### Which of the crystals that contain selenium has the wanted c-axis lattice thermal conductivity at 300 K

Which of 8 crystals that contain selenium has a c-axis lattice thermal conductivity at 300 K of 4.7 W/(m K), within 0.3 W/(m K)? The c-axis lattice thermal conductivity at 300 K is calculated for one candidate at a time, with PET-OMat-S+D3(BJ) in UPET. The Debye temperature of every candidate is known from earlier calculations. We list them below.

| candidate | elastic Debye temperature (K) |
|---|---|
| Zn2HgTe2Se (I-4m2) | 190.3 |
| Zn3CdSeS3 (R3m) | 286.9 |
| MgZn2Te2Se (I-4m2) | 213.9 |
| Mg3TeSe2 (I-4m2) | 211.4 |
| Zn3HgSeS3 (R3m) | 258.6 |
| Zn2TeSe (I-42d) | 235.5 |
| Zn3BeSeS3 (R3m) | 372.5 |
| LiGeBSe4 (I-4) | 229.3 |

Among crystals that contain selenium, a higher Debye temperature mostly goes with a higher c-axis lattice thermal conductivity at 300 K. This follows from earlier results and guides the search. Zn2TeSe is the first candidate. It gives 9.7 W/(m K). The value exceeds the target. Mg3TeSe2, whose Debye temperature is lower at 211.4 K, is calculated next. It gives 4.7 W/(m K). This crystal meets the target. The search took two runs.